The target is a lattice parameter a of 4.67 Å for Cs2IF (R-3m), with a tolerance of 0.02 Å. The setting varied is the pressure. Each run uses MACE-MPA-0 in MACE 0.3.16. Calculations could be carried out at 0, 1.5, 3, 4.5 and 6 GPa and at no other settings.

Run one is at 0 GPa, with a result of 4.82 Å. The result so far is too high. It is known that pressure usually shortens the lattice parameters. The next run therefore uses 1.5 GPa. It gives 4.67 Å. This value meets the target of 4.67 Å within the tolerance. The search is complete.